## Locating a crystal of specified elastic constant C11 among crystals of three elements

Among 12 crystals of three elements, one is sought whose elastic constant C11 lies within 10.00 GPa of 43.70 GPa. The elastic constant C11 is obtained candidate by candidate from PET-OMat-S calculations in UPET 0.3.1. For each candidate, the mean nearest-neighbour distance has already been calculated. The values are as follows.

| candidate | mean nearest-neighbour distance (Å) |
|---|---|
| TiNiGe (half-Heusler) | 2.45 |
| KPb2Br5 (I4/mcm) | 3.05 |
| Zr2HfGa (Heusler) | 2.99 |
| Eu2AlHg (Heusler) | 3.34 |
| CaHfCu10 (P6/mmm) | 2.54 |
| CoPdB2 (I-4m2) | 1.99 |
| Zn2NiHg (P4/mmm) | 2.60 |
| Ti2CuIr (P4/mmm) | 2.67 |
| Y2InN3 (P-3m1) | 2.42 |
| LiYS2 (R-3m) | 2.73 |
| AlFe3H (Pm-3m) | 1.99 |
| YCdPt (I4mm) | 2.95 |

The choice is guided by earlier results for crystals of three elements, in which a larger mean nearest-neighbour distance is mostly accompanied by a lower elastic constant C11.

The first calculation, for CoPdB2, yields 342.67 GPa.

The value lies above the target, so Eu2AlHg, whose mean nearest-neighbour distance of 3.34 Å is larger, is calculated next, giving 49.18 GPa.

The result falls within the tolerance of the target, so this is the crystal being sought.